This search looks for the biaxial strain in the (001) plane that brings the Fermi velocity of NbC (rock salt) to 7.641 ×10⁵ m/s, to within 0.020 ×10⁵ m/s, using PBE calculations in VASP 6.6.1. The set of permitted settings is limited to 0, +1, +2 and +3 %.

Starting at 0 %, the run returns 8.059 ×10⁵ m/s. With the first run at an end of the range and its value too high, only one direction is left to explore. The workflow continues with +2 %: 7.783 ×10⁵ m/s. Drawing a straight line through the last two results puts the target near +3.0 %. The next run uses +3 % and gives 7.643 ×10⁵ m/s. The target of 7.641 ×10⁵ m/s is met within the tolerance after three runs.